**Picking one of the crystals that contain tantalum by its formation energy**

Among 10 crystals that contain tantalum, we look for a formation energy of -3.1431 eV/atom. Anything within 0.0900 eV/atom will do. The formation energy comes from TPSS calculations in VASP, done for one candidate after another.

Below is the known mean atomic mass of each candidate.

```
candidate  structure  mean atomic mass (u)
HfTa          P4/mmm                   180
ScTaSn2O6      Fm-3m                    56
ScTaGe2O6      Fm-3m                    47
TaNb2Mo3      P4/mmm                   109
ScTaPb2O6      Fm-3m                    74
TaCrN         P4/nmm                    82
TaMoN         P4/nmm                    97
Ca2ScTaO6      Fm-3m                    40
TaN          WC type                    97
TaAlN         P4/nmm                    74
```

For crystals that contain tantalum, past results show a trend. When the mean atomic mass is higher, the formation energy is mostly higher as well. We let this guide the search.

We start with TaMoN. The result is -0.8051 eV/atom.

Too high, so the next pick has a lower mean atomic mass. That is Ca2ScTaO6, at 40 u, and it comes out at -3.1347 eV/atom.

This crystal meets the target, -3.1431 eV/atom, and we stop after two runs.